Problem: from 8 crystals that contain indium, find a crystal with an effective electron mass of 0.450 mₑ (tolerance 0.010 mₑ). The effective electron mass is computed with r2SCAN in VASP 6.6.1 for one candidate at a time. The crystal structures were relaxed beforehand with PBEsol.

For each candidate, the table lists the band gap obtained in earlier calculations.

```
candidate      structure  band gap (eV)
ScAlGa4In2O12         P1           3.05
Sc2GaInSi4O14         C2           4.56
ScGa2InO6             R3           3.51
Cs2InBiF6          Fm-3m           2.19
Sc6AlInN8             Cm           0.89
YAlInN3             P3m1           2.06
ScIn3N4               Cm           1.11
ZnIn2Te2Se2           C2           1.08
```

For crystals that contain indium, earlier results indicate that a larger band gap mostly goes with a larger effective electron mass. The search uses this relation.

The first candidate is ZnIn2Te2Se2. Its effective electron mass comes out as 0.137 mₑ.

The last value is too low. Choosing a larger band gap leads to ScGa2InO6, with a band gap of 3.51 eV, which gives 0.318 mₑ.

The result is below the target. The next candidate should have a larger band gap, and Sc2GaInSi4O14 (band gap 4.56 eV) gives 0.594 mₑ.

Taken together, the results so far and the rule that guided the search place the wanted crystal at a band gap between 3.51 eV and 4.56 eV. None of the untried candidates falls in that range, so the search ends without a match. The closest result was that of ScGa2InO6, at 0.318 mₑ.